We're looking among 10 sulfur-doped crystals for one with a change in volume per atom of -5.59 %, to within 0.20 %. We work through them one by one, using PBE in VASP.

From earlier calculations we already know the distance to the site's neighbours for every candidate. The table lists them.

```
candidate  crystal structure                     defect  mean distance to neighbours (Å)
Ta2AlMoN2               P4mm  S-doped, cell of 24 atoms                           2.4382
InBr                    Cmcm  S-doped, cell of 24 atoms                           2.8767
BaCd2P2                P-3m1  S-doped, cell of 30 atoms                           2.8580
Hf3TiN4                 R-3m  S-doped, cell of 32 atoms                           2.4547
Sc3AlN4               I4/mmm  S-doped, cell of 32 atoms                           2.4151
YSc4InN6                  C2  S-doped, cell of 36 atoms                           2.5090
SiGe3N4O2                 P1  S-doped, cell of 30 atoms                           2.2923
AlInAsP                 P3m1  S-doped, cell of 36 atoms                           2.5740
Al2GaN3                 P3m1  S-doped, cell of 48 atoms                           2.2693
CaMgAsBr                Pmm2  S-doped, cell of 32 atoms                           2.6263
```

Looking at earlier results for sulfur-doped crystals, we see that a larger distance to the site's neighbours usually comes with a smaller change in volume per atom. That tells us where to look.

We start with S-doped Al2GaN3, and its change in volume per atom comes out at 2.99 %.

The value being too high, the search turns to S-doped BaCd2P2, which has a larger distance to the site's neighbours (2.8580 Å). Its calculated value is 0.90 %.

Too high. Next is S-doped InBr, whose distance to the site's neighbours is larger at 2.8767 Å, and it gives -5.57 %.

This one meets the target of -5.59 % within the tolerance, which makes it the crystal we were after.